Calculations with PBEsol, performed in VASP 6.6.1, are used to locate the biaxial strain in the (001) plane at which NiPd3Pt4Si8 (Pm) has a density of 9.965 g/cm³, within 0.020 g/cm³. Calculations are available only at the following settings: 0, +1, +2 and +3 %.

The search begins at +1 %, where the result is 9.861 g/cm³. It is well established that stretching a crystal usually lowers its density. As the current result was too low, the setting 0 % was the sensible next choice, and it returned 9.970 g/cm³. This meets the target within the tolerance, and two runs were needed in all.